Exercise: screening crystals of two elements for a target Debye temperature

The task is to find, among 12 crystals of two elements, a crystal with a Debye temperature of 194 K, within 40 K. The Debye temperature is computed for one candidate after another, using rev-vdW-DF2 in CP2K.

The following table lists the mean atomic mass of each candidate, which is known beforehand.

```
candidate	structure	mean atomic mass (u)
SiO2	P6_222	20
GaAs	zinc blende	72
YCd3	Fm-3m	107
SnC	zinc blende	65
AlN	rock salt	20
AgCl	zinc blende	72
GeC3	P-4m2	27
AgPt3	Cu3Au type	173
PdPb	NiAs type	157
WO3	ReO3 type	58
AlSb	zinc blende	74
TiB2	P6/mmm	23
```

For crystals of two elements, earlier results link the mean atomic mass to the Debye temperature. A higher mean atomic mass mostly comes with a lower Debye temperature. The search follows this trend.

The search begins with GaAs, which gives 315 K.

The last result lies above the target. We pick AlSb, since its mean atomic mass of 74 u is higher. Its result is 282 K.

We are above the target. We therefore move to a higher mean atomic mass. The candidate YCd3 has 107 u and gives 200 K.

The tolerance is met. We have found the crystal after three runs.